# Search over strain along [001] under uniaxial stress for the target mean nearest-neighbour distance of NbH2 (fluorite)

We looked for the strain along [001] under uniaxial stress at which the mean nearest-neighbour distance of NbH2 (fluorite) comes to 1.963 Å, allowing a tolerance of 0.001 Å. Each run used PBEsol in SIESTA 5.4.2. Bear in mind that we can only look at -2.4, -1.2, 0, +1.2 and +2.4 %, since those are the settings for which runs can be done here.

Starting from 0 %, the first result is 1.957 Å. The value so far is too low. Since stretching a crystal usually moves its atoms apart, the next setting to try is +2.4 %, which gives 1.963 Å. This is within the tolerance of the target, so the search stops here after two runs.